# Finding the biaxial strain in the (010) plane that gives Cs4HBr2F (Cmmm) a chosen density

At which biaxial strain in the (010) plane does the density of Cs4HBr2F (Cmmm) reach 4.084 g/cm³, within 0.009 g/cm³? We answer this with CHGNet 0.3.0+D3(BJ) calculations in the chgnet package. The calculations cover only the settings -3.6, -2.4, -1.2 and 0 %.

We begin at -1.2 % and obtain 4.107 g/cm³. So far the value is too high. Given that stretching a crystal usually lowers its density, the search turns to 0 %, where the calculation yields 4.062 g/cm³. No available setting meets the target of 4.084 g/cm³. It lies between the results for the neighbouring settings -1.2 % and 0 %, but both miss the tolerance. The search reports 0 % as the closest, with 4.062 g/cm³, and a linear interpolation places the target at about -0.6 %.